**In search of the right pressure: the density of NiSi2 (fluorite)**

Calculations with PET-OMAD-S, performed in UPET 0.3.1, are used to locate the pressure at which NiSi2 (fluorite) has a density of 4.853 g/cm³, within 0.020 g/cm³. Calculations are available only at the following settings: 0, 4, 8, 12 and 16 GPa.

At 8 GPa, the starting point, the calculation returns 5.090 g/cm³. It is well established that pressure raises the density. As the current result was too high, the setting 4 GPa was the sensible next choice, and it returned 4.979 g/cm³.

A straight line through the previous two results meets the target at approximately −0.5 GPa. Running at the nearest available setting, 0 GPa, gives 4.860 g/cm³. With this result inside the tolerance, the search is complete after three runs.